Among 12 crystals of space group Pm-3m, which one reaches a volume per atom of 23.1 Å³ within 0.9 Å³? PET-OMAD-S calculations in UPET 0.3.1 test one candidate at a time.

The table lists the known mean atomic mass of every candidate.

```
candidate  mean atomic mass (u)
Mg8GeSn3                   51.9
Sc4Sb3P                    72.0
CaB6                       15.0
K4H3I                      35.8
Na3LiCl4                   27.2
TiAl3N4                    23.1
NaLi3F4                    15.0
SrB6                       21.8
TiNb3N4                    47.8
Na3LiI4                    72.9
Na3LiBr4                   49.4
Sr4SO3                     53.8
```

For crystals of space group Pm-3m, earlier results link a higher mean atomic mass to a larger volume per atom in most cases. The choice of the next candidate follows this trend. The first candidate is SrB6, with a volume per atom of 10.4 Å³. To raise the result, a crystal with a higher mean atomic mass is taken: Sr4SO3 (53.8 u). Its result is 19.7 Å³. A straight line through the two latest results gives about 65.5 u for the mean atomic mass. The nearest candidate left, Sc4Sb3P at 72.0 u, gives 23.0 Å³. This crystal meets the target of 23.1 Å³ within the tolerance and is the one that was looked for.